The formation energy of Si2GeSn3N8 (Pm) should reach −0.4242 eV/atom, within 0.0400 eV/atom. The share of Sn replaced by Zr needed for this is found by PBE calculations in VASP. The available settings are limited to 0, 33.3, 66.7 and 100 %.

We start at 100 % and obtain −0.9587 eV/atom. With the value of the first run too low at the extreme setting, the search can proceed in one direction only. It continues with 66.7 %, giving −0.6822 eV/atom.

A straight line through the two latest results meets the target near 36 %, so 33.3 % is run next. It gives −0.4084 eV/atom. With the target of −0.4242 eV/atom met within tolerance, no further run is needed. The search took three runs.